The aim is to find, among 11 crystals of space group P6/mmm, a crystal whose elastic constant C11 is 113.8 GPa to within 10.0 GPa. Candidates were calculated one after another using PBE in VASP.

The table below gives, for each candidate, the mean nearest-neighbour distance obtained in earlier calculations.

| candidate | mean nearest-neighbour distance (Å) |
|---|---|
| TiB2 | 1.9611 |
| WS3 | 2.3456 |
| CdC6 | 1.8289 |
| YH2Cl | 2.3269 |
| HfBe5 | 2.2343 |
| ScH2Cl | 2.1636 |
| WO3 | 1.9187 |
| LuH2Cl | 2.2610 |
| Li3N | 2.0163 |
| WSe3 | 2.4788 |
| TlBi2 | 3.3573 |

The selection is guided by earlier results for crystals of space group P6/mmm: in these, a larger mean nearest-neighbour distance mostly goes with a lower elastic constant C11. A first calculation on WS3 yields 151.9 GPa. To lower the result, a candidate with a larger mean nearest-neighbour distance is needed. WSe3, at 2.4788 Å, gives 116.9 GPa. The result falls within the tolerance, so this crystal is the one that was looked for, and the search ends after two runs.